The aim is to find which of 10 crystals that contain antimony has a shear modulus of 20.9 GPa, to within 0.7 GPa. The shear modulus is calculated with PET-OMat-S+D3(BJ) in UPET 0.3.1, one candidate at a time. The following table lists the mean nearest-neighbour distance of the candidates, drawn from calculations carried out earlier.

```
candidate       structure  mean nearest-neighbour distance (Å)
AlGaIn2Sb4          P-4m2                                 2.72
AlGa2SbAs2             P1                                 2.49
Al3In3SbP5             Cm                                 2.42
Al2Ga5InSb8            Cm                                 2.67
Bi4Sb2Te3Se4S2        P-1                                 2.82
Bi4SbAs3Te6Se6         Pm                                 2.88
Sb4Se3S3             P2/m                                 2.74
Sb2Te2Se               Cm                                 2.95
BiSb3Te4Se2            Cm                                 2.98
AlInSbAs             P3m1                                 2.61
```

For crystals that contain antimony, previous results indicate that the mean nearest-neighbour distance and the shear modulus tend to move in opposite directions, a larger mean nearest-neighbour distance mostly accompanying a lower shear modulus. The next candidate is chosen with this in mind.

First, Bi4Sb2Te3Se4S2 is calculated, giving a shear modulus of 18.1 GPa.

Since the result falls short of the target, AlGaIn2Sb4 is chosen next for its smaller mean nearest-neighbour distance of 2.72 Å. Its value is 21.2 GPa.

The search therefore ends here, after two runs, with this crystal as the answer.